Target: density of Y3ZnTlP4 (P-43m) equal to 4.0 g/cm³ (tolerance 0.1 g/cm³). Varied: share of P replaced by As. Method: PET-OMat-S, UPET. No runs are provided outside the set 0, 25, 50, 75 and 100 %.

The search starts at 75 %, which gives 4.5 g/cm³. Above target, direction unknown. Next run at 25 %: 4.2 g/cm³.

The last step moved in the right direction but not far enough. The next run, at 0 %, gives 4.0 g/cm³. This is within the tolerance, and the search ends.